We ask what pressure brings the minimum optical phonon frequency of YRh2Si2 (I4/mmm) to 148.8 cm⁻¹, allowing a deviation of 0.6 cm⁻¹. The answer is sought through calculations with PBEsol in VASP 6.6.1. It should be kept in mind that the available settings are restricted to 0, 2, 4 and 6 GPa, and no calculation can be performed between or beyond them.

We begin at 0 GPa, where the calculation gives 138.2 cm⁻¹.

The search began at an end of the available settings, where the result proved too low. With every remaining option on the opposite side, the natural next step was 4 GPa, and it produced 145.7 cm⁻¹.

On a linear estimate based on the last two runs the target lies at roughly 5.7 GPa. Of the settings available, 6 GPa comes closest, and there the result is 149.2 cm⁻¹.

This lies within the tolerance, and the search ends here.